Among 11 crystals that contain lead, I looked for one with a band gap of 0.58 eV to within 0.10 eV. The calculations were done with PBE in CP2K 2026.2, one candidate at a time. We already have the formation energy of each candidate from earlier calculations. I have listed them here:

| candidate | formation energy (eV/atom) |
|---|---|
| K2Na2Pb2PN3 (Fmm2) | 0.3925 |
| CaZr2PbO6 (Pmm2) | -2.8311 |
| Si6PbC7 (I-4m2) | 0.0731 |
| Sn4Pb (I-4m2) | 0.0598 |
| ZrSnPb2O6 (I4mm) | -1.8811 |
| Zn3WPb3Sb2O14 (P321) | -1.3113 |
| LuNbPb2O6 (Fm-3m) | -2.2199 |
| ZrHf2NbPb4O12 (I4/mmm) | -2.3993 |
| Cs2SnPbI6 (Pmn2_1) | -1.1427 |
| CaPb2TeO6 (Fm-3m) | -1.3815 |
| ScTaPb2S6 (C2/m) | -0.9591 |

For crystals that contain lead, earlier results suggest that the formation energy and the band gap mostly move in opposite directions: a higher formation energy tends to mean a smaller band gap. I chose the candidates with this in mind. The first calculation, for Zn3WPb3Sb2O14, gave 2.40 eV. Since the result is above the target, I moved to a higher formation energy and took K2Na2Pb2PN3 (0.3925 eV/atom), which gave 0.00 eV. From the two latest results, a straight line suggests a formation energy of roughly -0.0193 eV/atom. Among the remaining candidates, Sn4Pb is closest with 0.0598 eV/atom. Its result was 0.00 eV. Too low, so the search moved to a lower formation energy. The next candidate, ScTaPb2S6 with -0.9591 eV/atom, gave 0.63 eV. That matches the target of 0.58 eV within the tolerance, so this is the crystal I was looking for. It took four runs to find it.